The task was to find the biaxial strain in the (0001) plane that brought the strain normal to the plane of Ge3Sn (P-3m1) to -0.332 %, within 0.070 %. Calculations were done with PBEsol in the unnamed plane-wave code. The search was limited to the settings for which runs were possible, namely -1.6, -0.8, +0.8 and +1.6 %.

The search began at -0.8 %, with a result of 0.390 %. +1.6 % came next and gave -0.642 %. It was chosen because the value had been too high and a crystal that is stretched in a plane usually gets thinner across it.

A straight line through the last two runs reached the target at about +0.88 %. The nearest available setting was +0.8 %, which gave -0.289 %. The value was within the tolerance, which ended the search.